This section searches 16 crystals of three elements for a formation energy of -0.946 eV/atom ± 0.090 eV/atom. Calculations use LDA in VASP, one candidate at a time. The mean nearest-neighbour distance of each candidate is known from earlier calculations:

| candidate | structure | mean nearest-neighbour distance (Å) |
|---|---|---|
| PtWSi | Cmcm | 2.55 |
| Al3Cu3Ir2 | P-6m2 | 2.42 |
| Hg2GeSe4 | I-4 | 2.46 |
| NiPd2Si6 | P-3m1 | 2.39 |
| Sc5GaN6 | P-3m1 | 2.19 |
| TiWC | P3m1 | 2.09 |
| CoPdSi2 | Pmc2_1 | 2.29 |
| Al5InSb6 | P31m | 2.66 |
| YInCu4 | F-43m | 2.63 |
| Ta4PC3 | Pm-3m | 2.29 |
| YSc2N3 | P2_1/m | 2.23 |
| TiV2B6 | R-3m | 1.91 |
| HfWO5 | Amm2 | 1.90 |
| TaMoB4 | Pmmm | 1.96 |
| Mn2FeCo | Pmmm | 2.37 |
| Nb8C3N3 | C222 | 2.14 |

Trend used for selection, valid for crystals of three elements: a larger mean nearest-neighbour distance usually goes with a higher formation energy, according to earlier results.

For Ta4PC3, the first candidate, the calculation gives -0.323 eV/atom. The result exceeds the target. The next choice, Nb8C3N3, has a smaller mean nearest-neighbour distance of 2.14 Å and gives -0.984 eV/atom. This crystal fits the search, which ends after two runs.